Finding the biaxial strain in the (0001) plane that gives LaYAl2O6 (R32) the wanted density

Task: find the biaxial strain in the (0001) plane at which the density of LaYAl2O6 (R32) reaches 5.643 g/cm³, within 0.020 g/cm³. Calculations use PBE in VASP. The run grid is fixed at -2, -1, 0, +1 and +2 %. Points between these settings cannot be run.

First run, at -2 %: 5.993 g/cm³. Current result: too high. From physics, stretching a crystal usually lowers its density. So the search moves to 0 %. Result: 5.813 g/cm³. The last two points, joined by a straight line, hit the target near +1.9 %. Next run: +2 %. Result: 5.638 g/cm³. That meets the target of 5.643 g/cm³ within the tolerance. No further runs are needed.